Finding the share of In replaced by Ga that gives AlIn3P4 (I-42m) a chosen mean nearest-neighbour distance

The task: find the share of In replaced by Ga at which AlIn3P4 (I-42m) has a mean nearest-neighbour distance of 2.473 Å, to within 0.005 Å. We compute with SevenNet-l3i5 in SevenNet. Runs are possible at 0, 16.7, 66.7, 83.3 and 100 %, and at no other setting.

We start at 83.3 % and obtain 2.392 Å. The value is too low. A single run cannot show the direction, so a second run at 16.7 % follows and gives 2.456 Å.

The value approaches the target without reaching it, so we run at 0 %. The result is 2.470 Å. The result meets the target 2.473 Å within the tolerance, and we stop here after three runs.